**Crystals that contain strontium: search for a set volume per atom**

This search looked for a crystal among 12 crystals that contain strontium whose volume per atom came to 14.238 Å³ within 0.600 Å³, calculating each candidate in turn with PET-OMat-S in UPET. The table below gave the known mean atomic mass of each candidate.

| candidate | mean atomic mass (u) |
|---|---|
| Sr2TaGaN4 (P4mm) | 60.2 |
| Sr2NiWS6 (Fm-3m) | 61.0 |
| Sr2VSbO6 (Amm2) | 44.4 |
| Sr2HfSnO6 (Fm-3m) | 56.8 |
| SrAl2 (P6/mmm) | 47.2 |
| SrYCo4C4 (F222) | 46.0 |
| BaSrRu2O6 (Imm2) | 52.3 |
| SrCaRu2O6 (Fm-3m) | 42.6 |
| Sr2GaBiO6 (Fm-3m) | 55.0 |
| SrCu4As2 (R-3m) | 70.2 |
| Sr2PCl (R-3m) | 60.4 |
| SrCaCo2O4 (P4/mmm) | 38.7 |

The choice of candidates followed earlier results for crystals that contain strontium, in which a higher mean atomic mass mostly came with a larger volume per atom.

Calculation began with BaSrRu2O6, whose volume per atom came out at 12.904 Å³. This was too low, so a crystal with a higher mean atomic mass came next: Sr2GaBiO6, with 55.0 u. It gave 13.739 Å³. This was the crystal that had been looked for, and the search ended.